### Which biaxial strain in the (11-20) plane yields the wanted strain normal to the plane for Al4Ag (P-6m2)

The strain normal to the plane of Al4Ag (P-6m2) should come to 1.6 %, within 0.2 %. The biaxial strain in the (11-20) plane that achieves this is sought with PBEsol in GPAW. The available settings are -2, -1, +1 and +2 %, and nothing in between can be run.

The first run, at -2 %, gives 2.0 %.

So far the result is too high, and a crystal that is stretched in a plane usually gets thinner across it. That points to -1 %, which gives 1.0 %.

No setting hits the target. -2 % and -1 % are neighbours, and 1.6 % lies between their results, but neither result is within the tolerance. Closest is -2 %, with 2.0 %. A straight line between the two reaches 1.6 % at about -1.6 %.